## A hunt through crystals of space group P3m1 that contain sulfur for a given formation energy

Which of 13 crystals of space group P3m1 that contain sulfur has a formation energy of −0.93 eV/atom, within 0.03 eV/atom? We calculate the formation energy of one candidate at a time with r2SCAN in GPAW. The search can draw on the mean atomic mass, known for all candidates and listed below.

```
candidate,mean atomic mass (u)
Cd4Hg2SeS5,90.8
Mg2SeS,39.9
Zn2Hg2TeSe2S,106.2
Zn3Cd3Te5S,100.3
Cd5PbSe3S3,91.9
CdHgSeS,106.0
Mg3HgS4,50.2
Zn8Se3S5,57.5
Cd4Te2SeS,102.0
HgSnS2,95.9
CdHgTeS,118.2
Cd4Pb2Se3S3,99.8
Cd2TeS,96.1
```

Among crystals of space group P3m1 that contain sulfur, a higher mean atomic mass mostly goes with a higher formation energy, according to earlier results. The search uses this to pick its next candidate.

We begin with Cd4Te2SeS, which gives −0.64 eV/atom. Too high. We turn to Cd4Hg2SeS5, whose mean atomic mass is lower at 90.8 u, and obtain −0.63 eV/atom. The value for Cd4Hg2SeS5 moves the wrong way. Other factors besides the mean atomic mass are at work, so we keep searching. To bring the value down, we try Zn8Se3S5, with a mean atomic mass of 57.5 u, which is lower. It returns −0.94 eV/atom. This crystal fits the target, and the search finishes after three runs.